**Crystals of space group P4/mmm: looking for a chosen density**

The aim is to find, among 11 crystals of space group P4/mmm, one whose density is 6.30 g/cm³ to within 0.40 g/cm³. Each candidate is calculated in turn with WC, using GPAW. The following table gives the known mean atomic mass of each candidate.

\begin{tabular}{lr}
\hline
candidate & mean atomic mass (u) \\
\hline
Zr2NiPt & 109.1 \\
Mn2AlCo4Ge & 55.7 \\
TiGa & 58.8 \\
Ti2AlW & 76.6 \\
AgAu & 152.4 \\
LiSbS2 & 48.2 \\
FePt & 125.5 \\
LaYN2 & 64.0 \\
BaPbBi2 & 190.6 \\
ScGaN2 & 35.7 \\
SrMgF4 & 31.3 \\
\hline
\end{tabular}

Among crystals of space group P4/mmm, a higher mean atomic mass has mostly gone with a higher density in earlier results. We use that to guide the choice. Our first calculation is for LiSbS2 and gives 4.10 g/cm³. That is too low, so a crystal with a higher mean atomic mass is next: Ti2AlW, whose mean atomic mass is 76.6 u. It gives 8.05 g/cm³. The linear estimate from the last two results is a mean atomic mass of about 64.0 u. We take LaYN2, at 64.0 u the nearest one left, and get 6.52 g/cm³. This is the crystal we were looking for, so the search stops here.